The question is which of 13 crystals of space group Fm-3m has a maximum lasting d-shell moment within 0.10 μB of 2.26 μB. PBEsol+DMFT calculations in w2dynamics 1.1.5 on the bands of Quantum ESPRESSO 7.5 are done for one candidate at a time. All structures used here had previously been relaxed with r2SCAN. DMFT describes the paramagnet at 600 K. Values of the maximum instantaneous d-shell moment from earlier calculations are available for the candidates and are summarised below.

<table>
<tr><th>candidate</th><th>max. instantaneous moment of a d shell (μB)</th></tr>
<tr><td>K2TaRuO6</td><td>2.6</td></tr>
<tr><td>In2Co6CN</td><td>1.5</td></tr>
<tr><td>Pd3Sn</td><td>0.7</td></tr>
<tr><td>Sr2ZrPdO6</td><td>1.1</td></tr>
<tr><td>Ba2NbFeO6</td><td>4.7</td></tr>
<tr><td>HfTiCl6</td><td>2.1</td></tr>
<tr><td>MnNi6Sn</td><td>3.8</td></tr>
<tr><td>Fe7Co</td><td>2.3</td></tr>
<tr><td>HfTiBr6</td><td>2.1</td></tr>
<tr><td>VW3</td><td>1.8</td></tr>
<tr><td>Ta3Nb</td><td>1.7</td></tr>
<tr><td>HfTiF6</td><td>2.0</td></tr>
<tr><td>HfVF6</td><td>3.0</td></tr>
</table>

The choice was guided by earlier results for crystals of space group Fm-3m, in which a larger maximum instantaneous d-shell moment mostly comes with a larger maximum lasting d-shell moment.

1. Sr2ZrPdO6 is calculated first. Its maximum lasting d-shell moment is 0.00 μB.
2. Since the value is too low, the next candidate should have a larger maximum instantaneous d-shell moment. K2TaRuO6 (2.6 μB) is chosen and gives 2.23 μB.

This crystal is therefore the one that was looked for.